Which of 9 crystals of space group P-6m2 has a volume per atom of 10.40 Å³, within 0.80 Å³? The volume per atom is calculated for one candidate at a time with r2SCAN in VASP 6.6.1.

For all candidates, the mean atomic mass is known in advance, as given in the following table.

```
candidate	mean atomic mass (u)
K3Au3Bi2	141
TaNb5C6	60
Zr4SeC2S	62
AlWN2	60
TaNbGe2	105
TaNb2VN4	59
BaAlGa	78
Li2CdGe	50
Ti4AlSiC2	34
```

In crystals of space group P-6m2, as earlier results show, those with a higher mean atomic mass mostly also have a larger volume per atom. The search is directed accordingly. Starting with K3Au3Bi2, we obtain a volume per atom of 30.08 Å³. The result lies above the target. Moving to a lower mean atomic mass, we calculate TaNb5C6 (mean atomic mass 60 u) and find 11.59 Å³. From the last two results, a linear estimate suggests a mean atomic mass of about 55 u. We therefore calculate TaNb2VN4, whose mean atomic mass of 59 u is the closest left, and obtain 10.32 Å³. This value agrees with the target of 10.40 Å³ within the tolerance, so this crystal is the one looked for.